Question: which of 9 crystals of space group R-3 that contain bromine has a minimum direct gap of 1.3 eV, within 0.1 eV? The minimum direct gap is calculated with PBEsol in VASP, one candidate at a time.

The volume per atom of each candidate, known from earlier calculations, is listed below.

| candidate | volume per atom (Å³) |
|---|---|
| TiZnBr6 | 25.3 |
| ZnSnBr6 | 27.3 |
| LiBrF6 | 15.1 |
| ZrZnBr6 | 27.2 |
| RbBrF6 | 16.3 |
| KBrF6 | 15.1 |
| NaBrF6 | 13.5 |
| LiNbBr6 | 27.1 |
| CsBrF6 | 18.1 |

Earlier results for crystals of space group R-3 that contain bromine show that those with a larger volume per atom mostly have a smaller minimum direct gap. This guides the choice of candidates. Starting with ZnSnBr6 gives 0.8 eV. The value is below the target. The next candidate, TiZnBr6, has a smaller volume per atom (25.3 Å³) and gives 1.2 eV. This is within the tolerance of the target, so this crystal is the one sought.